The search covers 13 crystals that contain oxygen and seeks a static permittivity of 12.02, within 0.50. The static permittivity of each candidate is calculated separately with PBEsol in Quantum ESPRESSO.

The band gap of the candidates, as obtained in earlier calculations, is summarised in the following table.

```
candidate,structure,band gap (eV)
GaBO3,R-3c,4.170
SnSiO4,I4_1/amd,2.262
Na2SiO3,Cmc2_1,3.957
MgZn2O3,P-3m1,1.896
Al3NO3,R-3m,4.126
MgZnO2,I4_1/amd,1.919
TiO2,P6_222,3.431
HfTiO4,F-43m,4.116
Na2MoO4,spinel,4.449
Mg5ZnO6,Cmmm,2.780
ScInO3,R3c,2.884
LiBO2,P2_1/c,5.477
Mg2ZnO3,Immm,2.836
```

For crystals that contain oxygen, earlier results indicate that the band gap and the static permittivity mostly move in opposite directions: a larger band gap tends to accompany a smaller value of static permittivity. The choice of candidates follows this.

1. The search starts with HfTiO4, whose static permittivity comes out as 4.88.
2. This result is too low, so the next candidate has a smaller band gap: SnSiO4, with 2.262 eV. It gives 12.09.

This crystal matches the target 12.02, so the search stops here after two runs.